To find a crystal among 9 films with (001) faces that contain silicon whose work function equals 4.34 eV within 0.05 eV, we calculated the work function candidate by candidate using PBEsol in VASP.

The following table gives, for each candidate, the mean nearest-neighbour distance known from earlier calculations.

| candidate | crystal structure | film | mean nearest-neighbour distance (Å) |
|---|---|---|---|
| Co2IrRuSi4(001) | – | 9 Å, Ir at the surface | 2.333 |
| Co2PtSi6(001) | Immm | 11.4 Å | 2.295 |
| YbSi(001) | – | 8 Å, Si at the surface | 2.712 |
| RuSi(001) | P2_13 | 9.4 Å | 2.401 |
| W2MoSi6(001) | C222 | 19.8 Å | 2.513 |
| Hf3Pd3Si2Pb(001) | – | 11 Å, Pb at the surface | 2.564 |
| CaSi(001) | Cmcm | 5.8 Å | 2.723 |
| Ni2SiGe(001) | P2_1 | 4.6 Å | 2.331 |
| TiSi(001) | Pnma | 5.0 Å | 2.455 |

Earlier results for films with (001) faces that contain silicon link a larger mean nearest-neighbour distance to a smaller work function in most cases, and this tendency served as a guide in choosing among them.

For the first candidate, RuSi(001), we obtain a work function of 4.70 eV. This is above the target, so we turned to a crystal with a larger mean nearest-neighbour distance, namely W2MoSi6(001) (2.513 Å), which gives 4.35 eV. With agreement within the tolerance, this crystal is the one sought, found after two runs.